The task is to find, among 16 crystals that contain titanium, one whose Sommerfeld coefficient is 1.6 mJ/(K²·mol of atoms) to within 0.1 mJ/(K²·mol of atoms). Each candidate is calculated separately with PBEsol+DMFT in w2dynamics 1.1.5 on the bands of Quantum ESPRESSO 7.5. The structures used here come from an earlier relaxation with r2SCAN+D3(BJ). The calculations assume a paramagnet at 600 K.

We begin from earlier calculations, which give the following maximum instantaneous d-shell moment for the candidates.

| candidate | structure | max. instantaneous moment of a d shell (μB) |
|---|---|---|
| TiTe3 | P2_1/m | 1.58 |
| ZrTiTe4 | P2/m | 1.54 |
| TiSe2 | R3m | 1.47 |
| TiSe2 | R-3m | 1.47 |
| TiTe2 | P6_3/mmc | 1.52 |
| TiS2 | Pa-3 | 1.44 |
| TiWS4 | Cm | 1.51 |
| Zr2TiVS8 | P-3m1 | 1.90 |
| Hf3TiTe8 | R-3m | 1.53 |
| TiSe2 | Pa-3 | 1.49 |
| TiS2 | P6_3/mmc | 1.45 |
| TiWSe2S2 | P3m1 | 1.48 |
| TiMoSe2S2 | P3m1 | 1.75 |
| TiSeS | P6_3mc | 1.46 |
| TiNbSe | P4/nmm | 1.74 |
| TiTe2 | CdI2 type | 1.55 |

Among crystals that contain titanium, a larger maximum instantaneous d-shell moment mostly goes with a larger Sommerfeld coefficient, according to earlier results. We use this to choose the next candidate.

First, Zr2TiVS8 is calculated. The result is 3.5 mJ/(K²·mol of atoms).

Too high. A smaller maximum instantaneous d-shell moment should help, so the next candidate is TiTe3, with a maximum instantaneous d-shell moment of 1.58 μB. It gives 1.0 mJ/(K²·mol of atoms).

The value falls short of the target, which points to a crystal with a larger maximum instantaneous d-shell moment. TiNbSe has 1.74 μB, and its calculation gives 1.6 mJ/(K²·mol of atoms).

Its value matches the target of 1.6 mJ/(K²·mol of atoms) within the tolerance, and the search stops after three runs.